This entry follows a search through 9 crystals of four elements for a minimum direct gap of 6.531 eV, within 0.100 eV. Each candidate is calculated in turn with HSEsol, using the unnamed code. The crystal structures were relaxed with PBEsol before these calculations.

The table below gives the known mean atomic mass of each candidate.

| candidate | mean atomic mass (u) |
|---|---|
| CaPb3Se2S2 (P4/mmm) | 110.5 |
| Ba2NbAlO6 (P4/mmm) | 49.1 |
| RbYSeO (Pmm2) | 67.3 |
| SrZnTeO (Cmcm) | 74.1 |
| InNi2SbO6 (R3) | 45.0 |
| BaScIO2 (Cmcm) | 68.2 |
| NaLiCu2O2 (Immm) | 31.5 |
| LuYSi2O7 (C2) | 39.3 |
| La2HfFeS6 (Fm-3m) | 70.5 |

Among crystals of four elements, a higher mean atomic mass has mostly gone with a smaller minimum direct gap in earlier results, and the search uses that as a guide. The search begins with BaScIO2, at 4.069 eV. Too low. We move to a lower mean atomic mass and try LuYSi2O7 (39.3 u), which gives 6.463 eV. So this is the crystal we were looking for.